At what strain along [001] under uniaxial stress does the density of SnS (Cmcm) come to 5.154 g/cm³, give or take 0.005 g/cm³? This search answers the question with rev-vdW-DF2 calculations run in VASP. Runs are available at -2.4, -1.2, 0, +1.2 and +2.4 % and at no other settings.

Starting at +1.2 %, we get a result of 5.165 g/cm³.
The value obtained so far is too high. Since stretching a crystal usually lowers its density, the next run uses +2.4 %, which gives 5.141 g/cm³.
We therefore have to stop without a setting that meets the target. The results for +1.2 % and +2.4 % bracket the target of 5.154 g/cm³, but both miss the tolerance. +1.2 % comes closest, giving 5.165 g/cm³. A straight line between the two results crosses the target at about +1.8 %.